## Finding the biaxial strain in its plane that gives PbO (single layer) the wanted minimum direct gap

We searched for the biaxial strain in its plane that brings the minimum direct gap of PbO (single layer) to 2.898 eV within 0.030 eV, calculating each setting with PBE in PySCF. The available runs are restricted to -2, -1, 0, +1 and +2 %, and intermediate settings were not computed.

Starting at 0 %, we obtain 2.593 eV. This is too low, and since one run does not show which way to go, we made a second run at −2 %, which gives 2.916 eV. This is within the tolerance, which ends the search after two runs.